At which share of Ta replaced by Nb does the density of Ta3AlCo8 (C2/m) come to 11.77 g/cm³? The tolerance is 0.10 g/cm³. To answer this, I ran PBE calculations in VASP. The calculations can only be done at 0, 33.3, 66.7 and 100 %.

At 33.3 %, the first run gives 10.72 g/cm³.
The result is below the target. With only one run, the direction is not yet known. A second run at 100 % gives 8.75 g/cm³.
The direction of the last step was wrong. A run on the other side, at 0 %, gives 11.70 g/cm³.
The target of 11.77 g/cm³ is met within the tolerance. The search took three runs.